Calculations with PBEsol in VASP were used to establish the biaxial strain in the (0001) plane at which ZnCdAsI (R3m) attained a volume per atom of 29.877 Å³, with a tolerance of 0.060 Å³. The grid of settings comprised -3, -2, -1 and 0 % only.

The search began at 0 %, where the value was 30.280 Å³.

The run so far had given a value that was too high. The next setting, -1 %, was taken on the side indicated because stretching a crystal usually gives it more volume. It yielded 29.896 Å³. The value was within the tolerance, and the search was complete after two runs.